Finding the biaxial strain in the (10-10) plane that gives ZnGeN2 (R-3m) a chosen minimum direct gap

The aim is to find the biaxial strain in the (10-10) plane at which ZnGeN2 (R-3m) has a minimum direct gap of 1.33 eV, to within 0.02 eV. Each trial setting is calculated with r2SCAN using VASP 6.6.1. Before these calculations, all structures were relaxed with a different method, PBEsol. Runs are available at 0, +0.5, +1 and +1.5 % and at no other settings.

The search opens with a run at 0 %, which gives 1.53 eV. With the first run at a limit of the range and its value too high, the remaining choices all lie on one side. The run at +1 % yields 1.34 eV. This is within the tolerance, so the search is complete.